Target: a Fermi velocity of 3.055 ×10⁵ m/s for AlCo (CsCl type), within 0.004 ×10⁵ m/s. Variable: biaxial strain in the (110) plane. Method: PBEsol in Elk 10.4.9. The crystal structures were relaxed beforehand with a different method, PBE. Only the following settings are available: -0.5, 0, +0.5 and +1 %.

The first run is at 0 %. It gives 3.086 ×10⁵ m/s. This is too high. One run does not show the direction. A second run at +1 % gives 3.030 ×10⁵ m/s. By a linear estimate the target lies near +0.55 %. The nearest setting available is +0.5 %. Result: 3.056 ×10⁵ m/s. The target was 3.055 ×10⁵ m/s. This result is within the tolerance, so the search ends.